Of 8 crystals that contain lutetium, one with a minimum direct gap of 3.481 eV, within 0.200 eV, is sought. Each candidate is calculated in turn with r2SCAN in VASP. The geometries used here come from a relaxation with PBEsol. Each candidate, with its mean atomic mass, which is already known:

```
candidate,mean atomic mass (u)
Lu2GaInO6 (R3),63
LuY3Si6N8O6 (Cm),34
LuAl3O6 (R3),35
Lu2ScAlO6 (P-6m2),52
LuGaN2 (R-3m),68
LuPO4 (I4_1/amd),45
LuCuBrN (P3m1),83
LuIn2BiO6 (P-3m1),71
```

Trend for crystals that contain lutetium from earlier results: higher mean atomic mass, mostly smaller minimum direct gap. The candidates are chosen accordingly.

For Lu2GaInO6, the first candidate, the minimum direct gap is 3.245 eV. Too low. Next candidate, lower in mean atomic mass: Lu2ScAlO6 (52 u), with 3.586 eV. This meets the target of 3.481 eV, so the search ends with this crystal.